Among 11 films with (100) faces that contain niobium, we looked for one with a density of states near the Fermi level of 1.27 states/eV per atom, within 0.03 states/eV per atom. The density of states near the Fermi level was calculated with PBEsol in VASP, candidate by candidate.

We started from earlier results. The table gives the mean nearest-neighbour distance for each candidate.

```json
[
  {"candidate": "TiNbSi4(100)", "crystal structure": "Pmma", "film": "7.1 Å", "mean nearest-neighbour distance (Å)": 2.463},
  {"candidate": "TaNb(100)", "crystal structure": "P2_1/m", "film": "8.4 Å", "mean nearest-neighbour distance (Å)": 2.694},
  {"candidate": "NbSiAs(100)", "crystal structure": "P4/nmm", "film": "10.4 Å", "mean nearest-neighbour distance (Å)": 2.564},
  {"candidate": "Nb2Mo3Si10(100)", "crystal structure": "–", "film": "8 Å, Nb at the surface", "mean nearest-neighbour distance (Å)": 2.583},
  {"candidate": "Ti3Nb(100)", "crystal structure": "I4/mmm", "film": "5.9 Å", "mean nearest-neighbour distance (Å)": 2.683},
  {"candidate": "TaNbAsP(100)", "crystal structure": "Imm2", "film": "6.7 Å", "mean nearest-neighbour distance (Å)": 2.471},
  {"candidate": "NbAl3(100)", "crystal structure": "I4/mmm", "film": "5.8 Å", "mean nearest-neighbour distance (Å)": 2.694},
  {"candidate": "Zr3Ta5Nb2N5(100)", "crystal structure": "–", "film": "8 Å, Nb at the surface", "mean nearest-neighbour distance (Å)": 2.114},
  {"candidate": "TaNbCN(100)", "crystal structure": "Pmm2", "film": "7.8 Å", "mean nearest-neighbour distance (Å)": 2.121},
  {"candidate": "NbMo(100)", "crystal structure": "Cmmm", "film": "9.6 Å", "mean nearest-neighbour distance (Å)": 2.680},
  {"candidate": "TiNbSi2(100)", "crystal structure": "–", "film": "7 Å, Nb at the surface", "mean nearest-neighbour distance (Å)": 2.612}
]
```

We relied on a trend seen in films with (100) faces that contain niobium. Where the mean nearest-neighbour distance was larger, the density of states near the Fermi level was mostly higher too. The next candidate was picked on that basis.

1. First came TiNbSi4(100). Its density of states near the Fermi level was 0.45 states/eV per atom.
2. Too low. The next candidate needed a larger mean nearest-neighbour distance. TaNb(100) had 2.694 Å and gave 1.26 states/eV per atom.

That result lay within the tolerance. This was the crystal looked for, found after two runs.